At what pressure does the lattice parameter b of Ge2SnAs (Pmm2) come to 5.35 Å, within 0.01 Å? The runs below, done with PBEsol in VASP 6.6.1, answer this. I should say that runs are possible at 0, 2, 4 and 8 GPa and at nothing in between.

The first setting tried was 0 GPa, and it gave 5.39 Å. Up to now the value is too high. It is known that pressure usually shortens the lattice parameters. Following that, the search moves on to 2 GPa, where the result is 5.34 Å. This result is close enough to 5.35 Å, so no further runs are needed. The search took two runs in total. Between the runs, an interpolation puts exactly 5.35 Å at about 1.60 GPa.